The question here concerns Mo5B6 (Cmmm): for what biaxial strain in the (001) plane is its density equal to 8.692 g/cm³, within 0.030 g/cm³? I address it with PBEsol, as implemented in the unnamed plane-wave code. The available data are limited to the settings -3, -1.5, 0, +1.5 and +3 %.

I started the search at +1.5 %, where the value comes out as 8.292 g/cm³.

The search has so far produced a value that is too low. As stretching a crystal usually lowers its density, the setting to try next is -1.5 %. Its result is 8.597 g/cm³.

A linear estimate from the last two results places the target near -2.4 %. I therefore ran at -3 %, the closest setting available, which gives 8.708 g/cm³.

That is close enough to 8.692 g/cm³, and the search is complete.